At which biaxial strain in the (010) plane does the density of ZrHfN2O (Cm) reach 8.533 g/cm³, within 0.030 g/cm³? We answer this with r2SCAN calculations in VASP. The available settings are 0, +1.5, +3 and +4.5 %. No other settings can be run.

First run: 0 %, giving 8.707 g/cm³. So far the value is too high. We know that stretching a crystal usually lowers its density. The search therefore moves to +1.5 % and obtains 8.527 g/cm³. The target is met within the tolerance, and the search is complete.